The aim is to find the strain along [111] under uniaxial stress at which Ge (diamond) has a uniaxial stress of 2.90 GPa, within 0.30 GPa. Method: PBEsol in ABINIT 10.8.3. The search is limited to -2.4, -1.2, +1.2 and +2.4 %, as runs at other settings are not possible.

The first run, at -1.2 %, gives -1.58 GPa. +2.4 % comes next, because more stretching needs more tensile stress and the value so far is too low. It gives 3.07 GPa. Close enough to the target. Search finished after two runs. Interpolation puts the exact value of 2.90 GPa at about +2.27 %.